## Finding the thickness of a film with (110) faces that gives CdSe (zinc blende) the wanted minimum direct gap

We looked for the thickness of a film with (110) faces at which the minimum direct gap of CdSe (zinc blende) comes to 1.88 eV, give or take 0.03 eV. All runs were done with r2SCAN in VASP. Keep in mind that results exist only at 4.4, 6.6, 8.8 and 11 Å.

The first run, at 4.4 Å, gives 2.27 eV.

An extreme setting was tried first. The value there is too high. Only one direction is left open. Setting 6.6 Å is run next. It yields 1.87 eV. That is within the tolerance, so the search stops here.